Here I determine the biaxial strain in the (001) plane at which CoNiSi4 (C2/m) reaches a volume per atom of 12.92 Å³, within 0.01 Å³, by calculation with SevenNet-l3i5 in SevenNet. The settings available to me are -2.4, -1.6, -0.8 and 0 %, and nothing in between.

My first calculation is at 0 %, and the result is 12.97 Å³.

So far the value is too high. From physics, stretching a crystal usually gives it more volume. I therefore continue with -0.8 %, and the result is 12.92 Å³. That is close enough to the target of 12.92 Å³, and I stop.